# Candidates from crystals of 5 elements with a required effective electron mass

Among 16 crystals of 5 elements, one with an effective electron mass of 0.62 mₑ (tolerance 0.05 mₑ) is sought. Candidates are calculated one after the other with PBEsol in the unnamed code.

The following table lists the band gap of each candidate, taken from earlier calculations.

```
candidate              band gap (eV)
BaSrHfTiO6 (P4_2/mmc)            2.4
CaMgAlAgS4 (I-4)                 2.1
ScAlCuAgS4 (I-4)                 1.5
ZnAu2SiSe2S2 (C2)                0.6
Rb2KTaNb2O9 (P3m1)               2.2
La2HSeSF (P-6m2)                 1.7
Zn2CdSn3Se3S3 (P31m)             0.5
Rb2Pb2IBr2Cl3 (Pmm2)             1.6
MgZnGaAgS4 (I-4)                 1.8
Al2GaInS5O (P1)                  1.3
Y2Sc4AlGaN8 (Cmmm)               0.4
Al2In2SbAsP2 (Pmm2)              0.7
Ca3LiMgB3N6 (R-3m)               2.1
BaSrCa2Nb2O9 (P-3m1)             3.1
BaSrZrTiO6 (Pmm2)                2.4
Al5In2Sb4AsP2 (Cm)               0.5
```

For crystals of 5 elements, previous results indicate that the effective electron mass is mostly larger where the band gap is larger. This trend is used to choose candidates.

The search begins with CaMgAlAgS4. Its calculated effective electron mass is 0.25 mₑ. That is below the target, so we choose BaSrHfTiO6, whose band gap of 2.4 eV is larger. It gives 0.61 mₑ. This is the crystal that was looked for, so the search ends here.